Lattice parameter a of Y3Pd4 (R-3) as a function of pressure

The question addressed here is at which pressure the lattice parameter a of Y3Pd4 (R-3) comes to 12.966 Å within 0.009 Å. Calculations with PET-OMAD-S in UPET provide the answer. Runs can be carried out at 0, 1, 2 and 4 GPa, and at no other setting.

The first run, at 0 GPa, gives 13.062 Å. It is known that pressure usually shortens the lattice parameters. As the result so far is too high, the search moves to 1 GPa, where the value is 13.012 Å. A straight line through the last two runs reaches the target at about 1.9 GPa. The nearest available setting is 2 GPa, which gives 12.964 Å. The target of 12.966 Å is thereby met within the tolerance, and the search ends after three runs.

The following table gives all runs in the order in which they were carried out.

| pressure (GPa) | a (Å) |
|---|---|
| 0 | 13.062 |
| 1 | 13.012 |
| 2 | 12.964 |